# Finding the strain along [100] under uniaxial stress at which GaIn2Sb2As (Pmn2_1) reaches a target mean nearest-neighbour distance

Our aim is to find the strain along [100] under uniaxial stress at which GaIn2Sb2As (Pmn2_1) has a mean nearest-neighbour distance of 2.6553 Å, within 0.0006 Å. To this end we carry out a series of PET-OMat-S calculations in UPET. The only settings at which we can run the calculation are -1.2, 0, +1.2 and +2.4 %.

We begin at 0 %, where the calculation yields 2.6566 Å.

To correct a value that is too high, we use the fact that stretching a crystal usually moves its atoms apart. It points to -1.2 % as the next setting, for which we find 2.6536 Å.

Between the neighbouring settings -1.2 % and 0 % the result passes through the target of 2.6553 Å, but neither of them lands within the tolerance. The best we can offer is 0 %, at 2.6566 Å. A straight line through the two results suggests that the target corresponds to roughly -0.5 %.